Using r2SCAN in VASP 6.6.1, I searched for the share of La replaced by Y at which LaN (rock salt) has a lattice parameter a of 5.125 Å, within 0.020 Å. I can only run the calculation at the following settings: 0, 25, 50, 75 and 100 %.

At 0 %, the first run gives 5.300 Å. The first run was at an extreme setting and gave a value that was too high. Only settings on one side of it remain, so I continued with 25 %, which gives 5.211 Å. A straight line through the two latest runs points to about 49 %. The nearest available setting is 50 %, where I obtained 5.116 Å. That result lies close enough to the target of 5.125 Å, and the search stops after three runs.

All runs are collected in the following table in the order in which they were carried out.

```
share replaced (%)  a (Å)
0                   5.300
25                  5.211
50                  5.116
```